The mean nearest-neighbour distance of FeCoNi (Imm2) and the strain along [010] under uniaxial stress needed to hit the target

The question was what strain along [010] under uniaxial stress brings the mean nearest-neighbour distance of FeCoNi (Imm2) to 2.492 Å, give or take 0.001 Å. I searched for the answer with EAM in LAMMPS 22 Jul 2025. The settings available to me are -1, -0.5, 0, +0.5 and +1 %, and nothing in between.

I started at 0 % and got 2.497 Å.

That is too high, and from one run I couldn't tell which way to go, so I tried −1 % next. It gave 2.508 Å.

From a linear estimate based on the last two results, the target should lie near +0.45 %. I ran the closest available setting, +0.5 %, and got 2.492 Å.

That falls within the tolerance, so I did not need further runs. It took three runs in all.